### Searching crystals of space group Fm-3m that contain oxygen for a target lattice parameter a

The aim is to find, among 11 crystals of space group Fm-3m that contain oxygen, one whose lattice parameter a is 8.228 Å to within 0.020 Å. Each candidate is calculated in turn with r2SCAN, using VASP.

Below is the mean atomic mass for all candidates, known before the search starts.

| candidate | mean atomic mass (u) |
|---|---|
| BaCaHf2O6 | 63 |
| Na2NbBiO6 | 44 |
| Ca2LiReO6 | 37 |
| Sr2GaOsO6 | 53 |
| Ba2BiAsO6 | 65 |
| K2NbBiO6 | 48 |
| Li2NbBiO6 | 41 |
| Ba2ScBiO6 | 62 |
| Ba2CoWO6 | 61 |
| CaSn2PbO6 | 58 |
| BaSrZr2O6 | 50 |

Earlier results for crystals of space group Fm-3m that contain oxygen show that those with a higher mean atomic mass mostly have a larger lattice parameter a, which helps choose where to look next. First up is Li2NbBiO6, with a lattice parameter a of 8.026 Å. Below the target. BaSrZr2O6 has a higher mean atomic mass, 50 u, and gives 8.358 Å. The result is too high, so the next mean atomic mass should be lower. Na2NbBiO6 has 44 u. It gives 8.058 Å. A straight line through the last two results puts the target at a mean atomic mass of about 47 u. Of the candidates left, K2NbBiO6 comes nearest (48 u), and it gives 8.208 Å. That matches the target of 8.228 Å, and the search ends after four runs.